Which of 11 crystals of space group P3m1 that contain nitrogen has a minimum direct gap of 5.29 eV, within 0.10 eV? The minimum direct gap is calculated for one candidate at a time with LAK in VASP.

The table below lists the volume per atom of each candidate, taken from earlier calculations.

| candidate | volume per atom (Å³) |
|---|---|
| Al5BN6 | 9.8 |
| YScGaN3 | 12.1 |
| Al2BN3 | 9.1 |
| Ga3AlN4 | 11.4 |
| YScInN3 | 13.2 |
| GaAl3N4 | 10.8 |
| AlIn3N4 | 14.7 |
| AlGa5N6 | 11.6 |
| AlBPN | 11.6 |
| Al2GaN3 | 10.9 |
| YScAlN3 | 11.6 |

For crystals of space group P3m1 that contain nitrogen, earlier results indicate that the minimum direct gap is mostly smaller where the volume per atom is larger. The search uses this to decide which candidate to try.

The first calculation is for AlGa5N6. Its minimum direct gap comes out as 2.61 eV.

To bring the value up, the next candidate should have a smaller volume per atom. The choice is Al2BN3, at 9.1 Å³, which gives 5.25 eV.

This crystal is the one that was looked for, so the search ends here.